Searching crystals of space group Imma for a target transverse speed of sound

We calculate the transverse speed of sound of 13 crystals of space group Imma one after another, with MACE-MPA-0 in MACE, until one lands within 0.070 km/s of 3.009 km/s. The table gives the known mean atomic mass of each candidate.

\begin{tabular}{lr}
\hline
candidate & mean atomic mass (u) \\
\hline
MgAlInO4 & 32.9 \\
MgSi2O4 & 20.6 \\
AlCuIr & 94.2 \\
ZrVMn & 65.7 \\
TiCrAgS4 & 48.0 \\
ScPdRu & 84.1 \\
MgGaInO4 & 39.0 \\
AlInCdO4 & 45.5 \\
NbVMn & 66.3 \\
Mg2ZrO4 & 29.1 \\
HfInCuO4 & 60.1 \\
TiTaAl4 & 56.1 \\
TaNbAl4 & 63.6 \\
\hline
\end{tabular}

Among crystals of space group Imma, earlier results show that a higher mean atomic mass mostly goes with a lower transverse speed of sound. This guides the choice.

We start with ZrVMn. Its transverse speed of sound comes out as 2.589 km/s. Since the value is too low, we choose TiCrAgS4, whose mean atomic mass is lower at 48.0 u. Its result is 2.528 km/s. The rule of thumb fails for TiCrAgS4, whose result lies further from the target. Other factors than the mean atomic mass matter too. Since the value is too low, we choose Mg2ZrO4, whose mean atomic mass is lower at 29.1 u. Its result is 4.177 km/s. A linear estimate points to a mean atomic mass of roughly 42.5 u. The closest remaining candidate is AlInCdO4, with 45.5 u. It yields 3.055 km/s. This is the crystal sought. The search takes four runs in all.